Solving for strain along [010] under uniaxial stress: the band gap of BiSCl (Pnma)

At which strain along [010] under uniaxial stress does the band gap of BiSCl (Pnma) reach 1.728 eV, within 0.005 eV? PBE+D3(BJ) calculations in GPAW answer this. Runs are possible at 0, +1, +2 and +3 %, and at no other setting.

We begin with +3 %. The result is 1.658 eV. Since the first run sits at the end of the range and falls short, the next step goes the only way left. We try +1 % and obtain 1.729 eV.

That is close enough to the target 1.728 eV, and the search ends. It takes two runs in total. Between the runs, an interpolation places the exact value of 1.728 eV near +1.03 %.